Our target is a lattice parameter a of 4.1339 Å for Y2GaInS6 (P-6m2), within 0.0040 Å. We vary the pressure and calculate each setting with PET-MAD-S 1.6 in UPET. We restrict the search to 0, 1.5, 3, 4.5 and 6 GPa, since the setup allows runs at these settings only.

We start at 1.5 GPa and get 4.1993 Å.

The last run leaves the value too high. It is known that pressure usually shortens the lattice parameters. Accordingly, the next run takes 3 GPa, giving 4.1761 Å.

Drawing a straight line through the last two results, we expect the target at about 5.7 GPa. The closest setting we can use is 6 GPa, which gives 4.1345 Å.

This falls within the tolerance, which completes the search in three runs.